We ask at which share of Au replaced by Ag the Grüneisen parameter of Au (fcc) reaches 3.19, within 0.04, and answer this with calculations using PBEsol in VASP. Runs are available at 0, 25, 50, 75 and 100 % and at no other settings.

Starting at 25 %, we find 2.91. The value lies below the target. One run alone does not reveal the direction, so we try 75 % next and obtain 2.56.

The direction of the last step is wrong. A run at 0 %, on the opposite side, gives 3.17. This is within the tolerance of the target value, so the search ends.